Among 14 gallium vacancies, I look for one with a defect formation energy of 7.32 eV, allowing 0.30 eV either way. Each candidate is calculated separately with SevenNet-l3i5 in SevenNet 0.13.0.

Earlier calculations give the outward shift of the neighbours of each candidate, listed in the table below.

```json
[
  {"candidate": "Ga4AsPN2", "crystal structure": "P3m1", "defect": "Ga vacancy (next to 3 N), cell of 31 atoms", "mean outward shift of neighbours (Å)": 0.24},
  {"candidate": "Al3Ga2InN6", "crystal structure": "P3m1", "defect": "Ga vacancy (site 2 of 2), cell of 35 atoms", "mean outward shift of neighbours (Å)": 0.26},
  {"candidate": "GaSe", "crystal structure": "–", "defect": "Ga vacancy, sheet, cell of 35 atoms", "mean outward shift of neighbours (Å)": -0.64},
  {"candidate": "AlGaIn2N4", "crystal structure": "Pm", "defect": "Ga vacancy, cell of 31 atoms", "mean outward shift of neighbours (Å)": 0.32},
  {"candidate": "Na2AlGaO4", "crystal structure": "Pc", "defect": "Ga vacancy, cell of 31 atoms", "mean outward shift of neighbours (Å)": 0.22},
  {"candidate": "LuGaO3", "crystal structure": "Cm", "defect": "Ga vacancy (4-fold site), cell of 29 atoms", "mean outward shift of neighbours (Å)": 0.29},
  {"candidate": "AlGaBAs3", "crystal structure": "P3m1", "defect": "Ga vacancy, cell of 23 atoms", "mean outward shift of neighbours (Å)": -0.26},
  {"candidate": "Al2Ga5As5P2", "crystal structure": "R3m", "defect": "Ga vacancy (site 5 of 5), cell of 41 atoms", "mean outward shift of neighbours (Å)": -0.12},
  {"candidate": "Ga3AsP2", "crystal structure": "P3m1", "defect": "Ga vacancy (next to 1 As and 3 P), cell of 23 atoms", "mean outward shift of neighbours (Å)": -0.19},
  {"candidate": "AlGa4As5", "crystal structure": "R3m", "defect": "Ga vacancy (site 4 of 4), cell of 39 atoms", "mean outward shift of neighbours (Å)": -0.25},
  {"candidate": "Ga3PO7", "crystal structure": "R3m", "defect": "Ga vacancy, cell of 32 atoms", "mean outward shift of neighbours (Å)": 0.11},
  {"candidate": "GaIn5SbAs5", "crystal structure": "P3m1", "defect": "Ga vacancy, cell of 47 atoms", "mean outward shift of neighbours (Å)": -0.19},
  {"candidate": "Ga3AlAs4", "crystal structure": "Cm", "defect": "Ga vacancy (site 1 of 3), cell of 31 atoms", "mean outward shift of neighbours (Å)": -0.27},
  {"candidate": "AlGa2As3", "crystal structure": "I-4m2", "defect": "Ga vacancy, cell of 53 atoms", "mean outward shift of neighbours (Å)": -0.24}
]
```

I choose the next candidate using a trend from earlier results: in gallium vacancies, a larger outward shift of the neighbours mostly comes with a higher defect formation energy.

The first candidate is the Ga vacancy in Na2AlGaO4. Its defect formation energy comes out as 9.59 eV.

To bring the value down, I go to a crystal with a smaller outward shift of the neighbours: the Ga vacancy in Ga3PO7 (0.11 Å). It gives 9.52 eV.

The result lies above the target. Next I take the Ga vacancy in Al2Ga5As5P2, with a smaller outward shift of the neighbours of −0.12 Å, and obtain 2.92 eV.

The search ends without a match. The rule that guided it, together with the results so far, places the wanted outward shift of the neighbours between −0.12 Å and 0.11 Å, and I have no untried candidate in that interval. Of the crystals I computed, the Ga vacancy in Ga3PO7 came closest at 9.52 eV.